### Choosing the share of Se replaced by S for HfSe2 (single layer) to reach a set lattice parameter a

This search looks for the share of Se replaced by S that brings the lattice parameter a of HfSe2 (single layer) to 3.601 Å, with a tolerance of 0.005 Å, using PET-OMAD-S calculations run in UPET. Only the settings 0, 25, 62.5, 87.5 and 100 % were available for the runs.

We begin at 87.5 %, which yields 3.610 Å.

The first value is too high. A run at 100 % is needed to establish the direction, and it gives 3.598 Å.

This lies within the tolerance, which completes the search.